**Selecting from crystals of space group P4/nmm that contain fluorine by density**

We searched 15 crystals of space group P4/nmm that contain fluorine for one with a density of 4.5 g/cm³, within 0.1 g/cm³. Each candidate was calculated in turn with PET-MAD-S 1.6+D3(BJ) in UPET.

The table lists the mean atomic mass of each candidate, which was already known.

```
candidate  mean atomic mass (u)
BaZnAsF                    74.2
CaBiS2F                    66.4
SrBiS2F                    75.9
BaPbF4                     70.1
BaBiS2F                    85.9
BaCuTeF                    86.9
CaPbF4                     53.9
BaSrF4                     50.2
SrPbF4                     61.8
BaAgTeF                    97.9
LaOF                       58.0
CaGeF4                     31.4
BaClF                      63.9
CaSnF4                     39.1
BaZnPF                     63.2
```

For crystals of space group P4/nmm that contain fluorine, earlier results show that the density is mostly higher where the mean atomic mass is higher. The search made use of this.

1. The first candidate is BaSrF4. Its density is 4.7 g/cm³.
2. The value is too high. The next candidate, CaSnF4, has a lower mean atomic mass of 39.1 u and gives 4.5 g/cm³.

This crystal meets the target of 4.5 g/cm³, and the search ends.